**Finding a wanted maximum zone-centre phonon frequency without LO shift among crystals that contain tellurium**

I sought, among 13 crystals that contain tellurium, a crystal with a maximum zone-centre phonon frequency without LO shift of 347.04 cm⁻¹ within 9.00 cm⁻¹. The maximum zone-centre phonon frequency without LO shift was computed with PBEsol in GPAW 26.7.0, one candidate at a time. The table below gives the mean atomic mass of every candidate, which was known before the search began.

```
candidate     structure  mean atomic mass (u)
BeTe        zinc blende                  68.3
KLiZnTe2          I-4m2                  73.3
Cd2HgTe3          I-4m2                 134.7
LiAuTe         P6_3/mmc                 110.5
Zn2TeS             P3m1                  72.6
KIn3P2Te2         P-4m2                  87.6
GeSn2Te2S          P3m1                  99.6
AlCuTe2            P3m1                  86.4
ZnTe           wurtzite                  96.5
GaIn3Te4           Cmmm                 115.6
SnPb3Te3Se       P4/mmm                 150.3
CsLiTe           P4/nmm                  89.1
NaLiHgTe2         P-4m2                  97.1
```

For crystals that contain tellurium, previous results indicate that the maximum zone-centre phonon frequency without LO shift is mostly lower when the mean atomic mass is higher. This tells me which candidate to take next. For SnPb3Te3Se, the first candidate, I obtain 118.45 cm⁻¹. Since the value falls short of the target, the next candidate should have a lower mean atomic mass. I chose NaLiHgTe2 (97.1 u) and obtained 276.21 cm⁻¹. The straight line through the previous two points meets the target at a mean atomic mass near 73.2 u. I chose KLiZnTe2, at 73.3 u, as the nearest remaining candidate and found 349.60 cm⁻¹. This is the crystal I was looking for, so the search ends here, after three runs.